The question was at which biaxial strain in the (001) plane the density of NiPtSi2 (Pmc2_1) would be 9.42 g/cm³, with a tolerance of 0.01 g/cm³. It was answered by runs with PET-OMat-S in UPET 0.3.1. Calculations could be carried out only at -2.25, -1.5, -0.75 and 0 %.

A first calculation at 0 % yielded 9.39 g/cm³.

The result up to this point was too low. Because stretching a crystal usually lowers its density, the setting was changed to -0.75 %. This gave 9.46 g/cm³. Neither -0.75 % nor 0 % gave a result within the tolerance, although the two settings were neighbours and their results enclosed the target of 9.42 g/cm³. Of the two, 0 % was closer, with 9.39 g/cm³. The target would have been reached at about -0.32 % on a straight line between them.